### Searching films that contain titanium for a given surface energy

Of 10 films that contain titanium, one is sought whose surface energy is 1.154 J/m², within 0.070 J/m². Runs use LDA in SIESTA, one candidate after another. Each candidate has a known mean nearest-neighbour distance from earlier calculations. They are as follows.

\begin{tabular}{lrrr}
\hline
candidate & crystal structure & film & mean nearest-neighbour distance (Å) \\
\hline
TiSi2(001) & Fddd & 4.3 Å & 2.468 \\
TiN(001) & rock salt & 10.5 Å & 2.049 \\
TiMo(100) & Cmmm & 7.9 Å & 2.548 \\
Li2TiF6(001) & P4\_2/mnm & 4.5 Å & 1.863 \\
Ti2N(001) & I4\_1/amd & 11.0 Å & 2.026 \\
TiS(11-20) & WC type & 9.7 Å & 2.405 \\
TiCu(001) & P4/nmm & 5.8 Å & 2.517 \\
Ti2NbN3(001) & I4/mmm & 12.8 Å & 2.067 \\
HfTiO4(100) & I-4m2 & 5.8 Å & 1.876 \\
TiWO4(100) & P-42\_1m & 9.6 Å & 1.880 \\
\hline
\end{tabular}

In earlier results for films that contain titanium, the surface energy was mostly higher where the mean nearest-neighbour distance was larger. This rule, limited to films that contain titanium, informs the selection.

First candidate: TiMo(100). It gives 2.974 J/m². Above the target, so the search moves to a smaller mean nearest-neighbour distance. TiWO4(100), with 1.880 Å, gives 1.406 J/m². Too high. The next candidate should have a smaller mean nearest-neighbour distance, so Li2TiF6(001) (1.863 Å) is tried. It gives 0.518 J/m². That is too low, so next comes a crystal with a larger mean nearest-neighbour distance: HfTiO4(100), at 1.876 Å. It gives 1.119 J/m². HfTiO4(100) gives 1.119 J/m², close enough to 1.154 J/m², after four runs in all.